# Which of the crystals that contain rhodium has the wanted density of states near the Fermi level

The question is which of these 11 crystals that contain rhodium has a density of states near the Fermi level of 0.95 states/eV per atom, within 0.06 states/eV per atom. The density of states near the Fermi level is calculated with LDA in FLEUR MaX-R8.1, one candidate at a time. The crystal structures were relaxed with r2SCAN beforehand, and these calculations use those geometries. For each candidate the mean atomic mass is already available, as listed here.

| candidate | structure | mean atomic mass (u) |
|---|---|---|
| PtRh | R-3m | 149.00 |
| Cu2Rh | CdI2 type | 76.67 |
| Al4CuRh | P4/mmm | 45.73 |
| Rh2Sb | antifluorite | 109.19 |
| Ni2Rh7 | P-31m | 93.08 |
| Al5Ni3CuRh | P4mm | 47.74 |
| Rh7W | Fm-3m | 113.03 |
| SrRhAs | P6_3/mmc | 88.48 |
| RhRu9 | P-6m2 | 101.25 |
| Rh2P | antifluorite | 78.93 |
| Pt3Rh | Cu3Au type | 172.04 |

Earlier results for crystals that contain rhodium show that those with a higher mean atomic mass mostly have a higher density of states near the Fermi level. That guides the choice of the next candidate. The first candidate is Al5Ni3CuRh, with a density of states near the Fermi level of 0.35 states/eV per atom. That is too low, so the next pick has a higher mean atomic mass: SrRhAs, with 88.48 u. It gives 0.92 states/eV per atom. That result is within the tolerance of the target, so this is the crystal the search was after.